**Determination of the biaxial strain in the (0001) plane that yields a target density in Ti3VAl2C2 (P3m1)**

The target is a density of 4.21 g/cm³ for Ti3VAl2C2 (P3m1), within 0.01 g/cm³. The corresponding biaxial strain in the (0001) plane is located by a sequence of PBEsol calculations in VASP. Runs can be performed at -1, 0, +1 and +2 % and at no other settings.

A first calculation at 0 % gives 4.32 g/cm³.
The current value is too high. It is known that stretching a crystal usually lowers its density. The search therefore moves to +1 %, which yields 4.26 g/cm³.
A straight line through the last two runs reaches the target at about +1.8 %. The nearest available setting, +2 %, gives 4.21 g/cm³.
The result is within the tolerance, so the search is complete after three runs.

All runs discussed in this section are summarised in the table below, in the order of execution.

```json
[
  {"strain (%)": 0, "density (g/cm³)": 4.32},
  {"strain (%)": 1, "density (g/cm³)": 4.26},
  {"strain (%)": 2, "density (g/cm³)": 4.21}
]
```